I want to know at what strain along [1-100] under uniaxial stress the transverse strain of GaSe (P6_3/mmc) comes to -0.17 %, within 0.03 %, and I determine this from r2SCAN+D3(BJ) calculations run in the unnamed plane-wave code. Runs are available only at -1.5, -0.75, +0.75 and +1.5 %.

My first setting was +1.5 %, which gives -0.34 %. The value so far is too low. Since a crystal that is stretched in one direction usually shrinks across it, I moved to +0.75 %, which gave -0.16 %. This value is acceptable, and I stopped the search. If I interpolate between the runs, -0.17 % itself would fall at about +0.792 %.